Here the search runs over 11 films that contain bromine, seeking a band gap of 0.470 eV within 0.100 eV. We compute one candidate at a time, with PBEsol in GPAW.

The following table collects the mean nearest-neighbour distance of the candidates, as found in earlier calculations.

```
candidate,crystal structure,film,mean nearest-neighbour distance (Å)
Si4Br(0001),–,"13 Å, H-capped, Br at the surface",2.301
CsSrBr3(001),Pnma,16.2 Å,3.083
CsAuBr3(100),I4/mmm,11.5 Å,2.726
NaBr(110),rock salt,12.5 Å,2.893
Tl3IBr2(11-20),P-6m2,4.5 Å,3.083
BaBr2(001),Pnma,4.9 Å,3.179
RbK2Br3(001),–,"10 Å, K at the surface",3.316
YTlBr4(010),Cmmm,20.9 Å,2.834
CsBr(110),CsCl type,12.0 Å,3.632
Cs5Br2Cl3(110),–,"14 Å, Br at the surface",3.523
CuBr(110),zinc blende,3.9 Å,2.343
```

In earlier results for films that contain bromine, candidates with a larger mean nearest-neighbour distance have mostly had a larger band gap, which points the search in a useful direction.

For the first candidate, NaBr(110), the calculation gives 3.663 eV.

The value exceeds the target, so we turn to a crystal with a smaller mean nearest-neighbour distance. For Si4Br(0001), at 2.301 Å, the result is 0.472 eV.

This is the crystal we were looking for, and the search ends here.